At which biaxial strain in the (001) plane does the effective hole mass of Al5B2P7 (Imm2) reach 0.325 mₑ, within 0.004 mₑ? Calculations with PBEsol in VASP 6.6.1 should answer this. Calculations can be done at -1.5, 0, +1.5 and +3 % and at no other setting.

The search begins at −1.5 %, with a result of 0.415 mₑ. Too high on the first run, at the edge of the range. Only one direction is left to search. With 0 %, the result is 0.326 mₑ. Close enough to the target of 0.325 mₑ. The search ends after two runs.